Worked exercise: using r2SCAN in VASP 6.6.1, determine the share of Ca replaced by Pb for which the longitudinal speed of sound of CaF2 (fluorite) equals 3.7 km/s to within 0.1 km/s. Only the settings 0, 25, 50, 75 and 100 % can be computed. Intermediate values are not available.

Starting at 50 %, the result is 4.7 km/s. This is too high, and a single run cannot tell us which way to go, so a second run is made at 0 %. It gives 6.9 km/s. Drawing a straight line through the two most recent results, we expect the target near 73 %. We therefore run at 75 %, the closest setting to hand, and obtain 4.1 km/s. The direction was correct but the distance too small, so 100 % comes next, giving 3.8 km/s. That result is close enough to the target of 3.7 km/s, and the search ends after four runs.